## Screening crystals that contain tin by band gap

In this exercise, the band gap of 13 crystals that contain tin is calculated one candidate at a time, using r2SCAN+D3(BJ) in VASP, until one comes within 0.10 eV of 0.50 eV. The geometries come from an earlier relaxation with PBE.

The table below lists the mean atomic mass of each candidate, which is already known.

| candidate | structure | mean atomic mass (u) |
|---|---|---|
| SnSe2 | P6_222 | 92.2 |
| GaInSn2O6 | R3 | 51.8 |
| InAg6Sn | P4/mmm | 110.1 |
| SnSiO4 | P2 | 35.1 |
| SnSiO4 | I-4 | 35.1 |
| Li6In5Sn | P3m1 | 61.2 |
| SnO2 | P6_222 | 50.2 |
| SnO2 | rutile | 50.2 |
| ZnAl6SnN8 | Pm | 28.6 |
| GeSnO4 | P2 | 42.6 |
| GaCuSn2O6 | R3 | 46.7 |
| SnO2 | I-4 | 50.2 |
| CuAg2Sn | Pmm2 | 99.5 |

For crystals that contain tin, previous calculations suggest that as the mean atomic mass rises, the band gap tends to fall. We choose the next candidate on that basis. The first candidate is GeSnO4, whose band gap comes out at 2.74 eV. The value lies above the target, and the next choice is therefore SnSe2, with a higher mean atomic mass of 92.2 u. Its result is 0.48 eV. That is within the tolerance, so the search ends here after two runs.